The task is to find a gap between filled and empty levels of 1.524 eV, within 0.080 eV, among 10 sulfur-doped crystals that contain oxygen. Candidates are calculated one at a time using r2SCAN in VASP.

For each candidate, the change in volume per atom is known from earlier calculations and is shown below.

```
candidate  crystal structure                     defect  change in volume (%)
Rb2MoO4                 C2/m  S-doped, cell of 28 atoms                  4.91
Zr2HfTiO8              I-42m  S-doped, cell of 24 atoms                  8.36
Sr2NbAlO6              Fm-3m  S-doped, cell of 40 atoms                  3.82
PbO2                    Pa-3  S-doped, cell of 48 atoms                  1.75
Y2Ti2O7                Fd-3m  S-doped, cell of 44 atoms                  5.42
AlAgO2              P6_3/mmc  S-doped, cell of 32 atoms                  4.19
NiO                     R-3m  S-doped, cell of 28 atoms                  3.80
AlCuO2              P6_3/mmc  S-doped, cell of 32 atoms                  4.64
Sr2In2O5                Ima2  S-doped, cell of 36 atoms                  2.46
CaWO4                 I4_1/a  S-doped, cell of 24 atoms                  5.82
```

Earlier results for sulfur-doped crystals that contain oxygen show that those with a larger change in volume per atom mostly have a larger gap between filled and empty levels. This guides the choice of candidates.

We begin with S-doped Y2Ti2O7, which gives 3.414 eV. Too high. The next choice is S-doped Sr2In2O5, whose change in volume per atom of 2.46 % is smaller, and its result is 1.528 eV. This crystal falls within the tolerance and is therefore the match. The search took two runs.